To locate the pressure giving a lattice parameter a of 3.98 Å (within 0.01 Å) for KTaSO2 (P4/mmm), a series of PBE calculations was run in VASP 6.6.1. The grid of settings comprised 0, 5, 10, 15 and 20 GPa only.

The first run, at 0 GPa, gave 4.05 Å.

The result was too high. It is known that pressure usually shortens the lattice parameters. The search therefore moved to 10 GPa, and this run gave 3.98 Å.

This was within the tolerance, and the search ended.